Calculations with LAK, run in VASP, are used here to find the biaxial strain in the (0001) plane that brings the band gap of Sc2AlInO6 (R3) to 4.526 eV within 0.020 eV. Before these calculations, the crystal structures had been relaxed with LDA. The calculations can only be run at a fixed set of settings: 0, +0.5, +1 and +1.5 %.

A first calculation is made at 0 %. It returns 4.723 eV. With the first run at a limit of the range and its value too high, the remaining candidates all lie on one side. Trying +1 % next gives 4.521 eV. This run at +1 % gives 4.521 eV, close enough to 4.526 eV. The search took two runs.